# Tuning the band gap of PI3 (R-3) by pressure

The aim was to find the pressure at which PI3 (R-3) attained a band gap of 1.926 eV within 0.050 eV. Calculations were performed with r2SCAN+D3(BJ) in GPAW 26.7.0. Only the settings 0, 2, 4 and 8 GPa were available for the calculations.

We started at 0 GPa and obtained 2.158 eV. With the first result too high at an end of the available range, all remaining candidates lay on a single side. 4 GPa was tried next and gave 1.774 eV. A straight line through the last two runs reached the target at about 2.4 GPa. The nearest available setting, 2 GPa, gave 2.015 eV. Between 2 GPa and 4 GPa, two adjacent settings, the result crossed the target of 1.926 eV without either value falling within the tolerance. The nearest result, 2.015 eV, was obtained with 2 GPa. By linear interpolation, the target corresponded to about 2.7 GPa.